## Adjusting the strain along [1-100] under uniaxial stress to reach a required volume per atom of NiO (R-3m)

A volume per atom of 8.616 Å³, within 0.004 Å³, is targeted for NiO (R-3m) by varying the strain along [1-100] under uniaxial stress. All runs were made in VASP with PBEsol+U. Runs can only be performed at the following settings: -0.75, 0, +0.75 and +1.5 %.

A first calculation was made at +0.75 %, giving 8.669 Å³.

The value so far is too high. Since stretching a crystal usually gives it more volume, the next run uses 0 %, which gives 8.642 Å³.

The linear estimate based on the last two points is about -0.72 %. Since -0.75 % is the nearest setting that can be used, it was run next and yields 8.614 Å³.

That lies within the tolerance, and no further runs were needed.